**Finding the share of Ti replaced by Nb at which TiC (rock salt) has the wanted lattice parameter a**

For TiC (rock salt), the task is to tune the share of Ti replaced by Nb until the lattice parameter a is 4.34 Å, within 0.01 Å. Each setting is calculated with PET-OMAD-S in UPET 0.3.1. Only the settings 0, 25, 50, 75 and 100 % are available for runs.

A first run at 75 % yields 4.42 Å. That is too high, and one run does not tell us which way to go, so we made a second run at 100 %. It gives 4.45 Å. A straight line through the last two runs reaches the target at about 8 %. The nearest setting available is 0 %, and it gives 4.29 Å. A linear estimate from the two most recent runs gives about 31 %. The nearest available setting is 25 %, which yields 4.34 Å. That meets the target of 4.34 Å within the tolerance, which ends the search after four runs.